Among 14 crystals that contain titanium, one with a formation energy of -2.705 eV/atom, within 0.100 eV/atom, is sought. Calculations use PBEsol in GPAW 26.7.0, one candidate per run.

The table lists the mean nearest-neighbour distance of every candidate, taken from earlier calculations.

\begin{tabular}{lr}
\hline
candidate & mean nearest-neighbour distance (Å) \\
\hline
TiSnS4 (I-4) & 2.289 \\
ZrTi3Si2Ge2 (Pmm2) & 2.624 \\
TiTaN2 (P-3m1) & 2.163 \\
TiSnPb2O6 (I4/m) & 2.104 \\
ZrTiS4 (P-4m2) & 2.472 \\
ScTiO3 (cubic perovskite) & 2.059 \\
Ti4CN2 (I4/mmm) & 2.069 \\
TiSnSe4 (Imma) & 2.584 \\
ZrTiNb2Si4 (Pmm2) & 2.598 \\
TiVCu3Pb3 (P4mm) & 2.707 \\
ZrHfTi2O8 (P2) & 1.949 \\
TiO2 (P6\_3/mmc) & 1.808 \\
CsTiTlF6 (P3m1) & 2.112 \\
Ti3Nb3Si2C4 (P3m1) & 2.229 \\
\hline
\end{tabular}

In earlier results for crystals that contain titanium, the mean nearest-neighbour distance and the formation energy mostly rise together. A candidate with a larger mean nearest-neighbour distance is therefore expected to have a higher formation energy.

1. First run: TiVCu3Pb3, giving 0.283 eV/atom.
2. ZrHfTi2O8 follows, chosen for its smaller mean nearest-neighbour distance of 1.949 Å. Result: -3.289 eV/atom.
3. The last two results, joined by a straight line, point to a mean nearest-neighbour distance of about 2.073 Å. Next is Ti4CN2 (2.069 Å): -1.426 eV/atom.
4. Estimating linearly, the target corresponds to a mean nearest-neighbour distance of about 1.987 Å. ScTiO3, at 2.059 Å, is run next and gives -2.765 eV/atom.

ScTiO3 meets the target with -2.765 eV/atom, after four runs.